**Looking through elemental crystals for a given maximum zone-centre phonon frequency without LO shift**

Using r2SCAN in VASP, we calculate the maximum zone-centre phonon frequency without LO shift of 12 elemental crystals one at a time until one comes to 457.96 cm⁻¹, within 10.00 cm⁻¹.

From earlier calculations, the mean nearest-neighbour distance of each candidate is already known, and the table below lists these values.

| candidate | structure | mean nearest-neighbour distance (Å) |
|---|---|---|
| Sn | diamond | 2.8428 |
| Si | I4_1/amd | 2.4950 |
| Mn | hcp | 2.4489 |
| Ta | P6/mmm | 2.7132 |
| Pt | P6_3/mmc | 2.7640 |
| Si | Ia-3 | 2.3168 |
| Te | P3_221 | 2.8340 |
| Pd | P6_3/mmc | 2.7595 |
| Sb | R-3m | 2.9276 |
| Te | R-3 | 2.8421 |
| C | diamond | 1.5426 |
| Al | Ia-3 | 2.5613 |

For elemental crystals, earlier results suggest that the maximum zone-centre phonon frequency without LO shift is mostly lower where the mean nearest-neighbour distance is larger. We let this guide the search.

Starting with Te (P3_221), we get 142.33 cm⁻¹. Too low, so we move to a smaller mean nearest-neighbour distance and try Si (I4_1/amd) (2.4950 Å). Its result is 323.62 cm⁻¹. The straight line through the last two results meets the target at a mean nearest-neighbour distance of about 2.2438 Å, so Si (Ia-3), with 2.3168 Å, comes next. It gives 462.40 cm⁻¹. So this is the crystal in question, and no further candidates need to be checked.